Among 10 films with (10-10) faces, we look for one whose electron affinity is 3.47 eV, to within 0.05 eV. Each candidate is calculated separately with r2SCAN, using VASP. Earlier calculations provide the band gap of every candidate, which we collect here.

| candidate | crystal structure | film | band gap (eV) |
|---|---|---|---|
| CdS(10-10) | NiAs type | 13.2 Å | 1.00 |
| BN(10-10) | wurtzite | 11.0 Å | 4.39 |
| SiGe(10-10) | wurtzite | 10.2 Å, H-capped | 1.05 |
| Mg4PBr5(10-10) | P-62m | 13.6 Å | 2.89 |
| MgS(10-10) | P6_3mc | 3.5 Å | 1.58 |
| NaLaTe2(10-10) | R-3m | 7.9 Å | 1.90 |
| Pb6Te5Se(10-10) | P-3m1 | 7.8 Å | 0.83 |
| Zn2CdHg3Se3S3(10-10) | P31m | 6.2 Å | 2.07 |
| Mg3Zn2CdTe6(10-10) | P31m | 6.7 Å | 2.77 |
| MgZn3Cd2S6(10-10) | P31m | 11.7 Å | 2.77 |

Among films with (10-10) faces, a larger band gap has mostly gone together with a smaller electron affinity in earlier results. This helps us decide which candidate to try next.

For Pb6Te5Se(10-10), the first crystal we calculate, the electron affinity is 4.09 eV. We are above the target, and a crystal with a larger band gap comes next: MgS(10-10), at 1.58 eV. Its result is 3.31 eV. From a linear estimate based on the last two runs, the target should lie at a band gap near 1.43 eV. The closest candidate left is SiGe(10-10), with 1.05 eV. Its result is 3.47 eV. Since this falls within the tolerance, this crystal is the answer, found after three runs.